This entry searches 11 crystals that contain boron for one with a degree of spin polarisation near the Fermi level of 41 %, allowing 2 %. I calculate candidates in turn with PBE, using GPAW 26.7.0. Below, the candidates are listed with their mean nearest-neighbour distance, taken from earlier calculations.

<table>
<tr><th>candidate</th><th>mean nearest-neighbour distance (Å)</th></tr>
<tr><td>FeCoB2 (Pmn2_1)</td><td>1.9628</td></tr>
<tr><td>Co2B (I4/mcm)</td><td>2.1311</td></tr>
<tr><td>MnCoB (Fmmm)</td><td>2.1365</td></tr>
<tr><td>Zr2FeB2 (P4/mbm)</td><td>2.2215</td></tr>
<tr><td>ScCrB4 (Pmmm)</td><td>1.9373</td></tr>
<tr><td>CoNi2PtB2 (Fmm2)</td><td>2.1687</td></tr>
<tr><td>MnBC (P-6m2)</td><td>1.8846</td></tr>
<tr><td>FePdB2 (Amm2)</td><td>1.9964</td></tr>
<tr><td>FeCoB2 (Pmc2_1)</td><td>1.9616</td></tr>
<tr><td>FeCoMo4B4 (P4/m)</td><td>2.1209</td></tr>
<tr><td>MnB (Pnma)</td><td>1.9861</td></tr>
</table>

Among crystals that contain boron, the mean nearest-neighbour distance and the degree of spin polarisation near the Fermi level have mostly moved in opposite directions in earlier results: where the mean nearest-neighbour distance is larger, the degree of spin polarisation near the Fermi level is usually lower. The search uses this as a guide.

Starting with FeCoMo4B4, the degree of spin polarisation near the Fermi level is 18 %.

The value falls short, so I move to FePdB2, where the mean nearest-neighbour distance is smaller (1.9964 Å). It gives 16 %.

The result for FePdB2 goes against the guide, so mean nearest-neighbour distance cannot be the only factor. The search continues from here. Since the value is too low, a smaller mean nearest-neighbour distance is needed. MnBC has 1.8846 Å and gives 41 %.

So this is the crystal that fits the target of 41 %. The search ends after three runs.